Calculations with PET-MAD-S 1.6 in UPET are used to find the biaxial strain in the (001) plane at which BaCaTi2O6 (P4/mmm) has a mean nearest-neighbour distance of 2.126 Å, within 0.002 Å. The available settings are limited to 0, +1.5, +3 and +4.5 %.

The first run, at 0 %, gives 2.102 Å. The value obtained so far is too low. Since stretching a crystal usually moves its atoms apart, +1.5 % was run next, and 2.113 Å was obtained. A straight line through the last two runs reaches the target at about +3.3 %. The nearest available setting, +3 %, gives 2.125 Å. This is within the tolerance, and the search ends after three runs.